We ask at which pressure the lattice parameter c of NbAl2 (I4/mmm) reaches 10.00 Å, within 0.01 Å, and answer this with r2SCAN calculations in the unnamed plane-wave code. Runs are available at 0, 3, 6 and 9 GPa and at no other settings.

Our first calculation was done at 0 GPa. It yields 10.18 Å. The value so far is too high. Since pressure usually shortens the lattice parameters, the next run moved to 6 GPa, which gave 10.05 Å. A straight line through the last two runs reaches the target at about 8.3 GPa. The nearest available setting is 9 GPa, which gives 9.99 Å. This meets the target of 10.00 Å within the tolerance, which concludes the search.